This section describes a search for the pressure that brings the volume per atom of BN (P-6m2) to 8.68 Å³, within a tolerance of 0.05 Å³. All runs used rVV10 in the unnamed code. Only the settings 0, 2, 4 and 8 GPa are accessible in these calculations.

The search begins at 0 GPa, with a result of 9.09 Å³. At this point the value is too high. It is known that pressure lowers the volume per atom. Following this, we chose 2 GPa, which gives 8.67 Å³. That result lies within the tolerance, so the search stops after two runs.